Using UPET 0.3.1 with PET-OMat-S, we search for the biaxial strain in the (001) plane at which the strain normal to the plane of GeNi2O4 (spinel) equals 1.64 %, allowing 0.20 %. Runs can be performed at -1.6, -0.8, +0.8 and +1.6 %, but not at any intermediate setting.

The first calculation, at +0.8 %, yields -0.76 %. The result so far is too low. Since a crystal that is stretched in a plane usually gets thinner across it, we move to -1.6 %, which gives 1.63 %. This matches the target of 1.64 % within the tolerance, so the search ends.